## A target minimum direct gap among crystals that contain nitrogen

Calculations with revPBE in FLEUR are used, one candidate at a time, to find which of 8 crystals that contain nitrogen has a minimum direct gap of 1.53 eV to within 0.06 eV. Structural relaxation had already been done with PBEsol, and the calculations use those structures. Each candidate's mean atomic mass is known in advance, as the following table shows.

| candidate | structure | mean atomic mass (u) |
|---|---|---|
| SrHfN2 | R-3m | 73.53 |
| GaAlN2 | P4/mmm | 31.18 |
| AlN | rock salt | 20.49 |
| Sc3Al2N5 | C2/m | 25.89 |
| Mg4ZrN4 | P-43m | 27.16 |
| Sc5Al2N7 | C2/m | 26.91 |
| Sc3InN4 | C2/m | 38.21 |
| GaN | wurtzite | 41.87 |

Earlier results for crystals that contain nitrogen show that those with a higher mean atomic mass mostly have a smaller minimum direct gap. This guides the choice among the candidates.

The first candidate is Mg4ZrN4, with a minimum direct gap of 2.95 eV. With the value too high, Sc3InN4 follows, having a higher mean atomic mass of 38.21 u. It gives 1.48 eV. Since the result is close enough to the target of 1.53 eV, this is the crystal sought, found after two runs.